For Zn3Sn2PbP6 (P-4m2), the task is to tune the biaxial strain in the (100) plane until the volume per atom is 23.6 Å³ to within 0.1 Å³. The calculations were done with SevenNet-l3i5 in SevenNet. Keep in mind that runs are only possible at -3.6, -2.4, -1.2 and 0 %, so the answer has to be one of those settings.

Starting at 0 %, the result is 23.9 Å³.
As the value is too high and stretching a crystal usually gives it more volume, the search shifts to -1.2 %. That run gave 23.5 Å³.
That's within the tolerance, so the search is done.
Interpolated between the runs, the setting for exactly 23.6 Å³ is about -0.90 %.